Minimum direct gap of SrS (rock salt) as a function of thickness of a film with (110) faces

At which thickness of a film with (110) faces does the minimum direct gap of SrS (rock salt) come to 2.294 eV, within 0.040 eV? Runs with PBEsol in VASP 6.6.1 were made to find out. Only the settings 4.2, 8.5, 12.7 and 16.9 Å were available for the runs.

The run at 16.9 Å came first and gave 1.997 eV. After the first run at an extreme setting gave a value that was too low, the search was limited to settings on one side. The result for 12.7 Å was 2.143 eV.

Still short of the target after a step in the right direction, the search continued to 8.5 Å. It gave 2.304 eV. The result fell within the tolerance, and no further runs were needed.

Each run described above appears below, in the order in which it was made.

| thickness (Å) | minimum direct gap (eV) |
|---|---|
| 16.9 | 1.997 |
| 12.7 | 2.143 |
| 8.5 | 2.304 |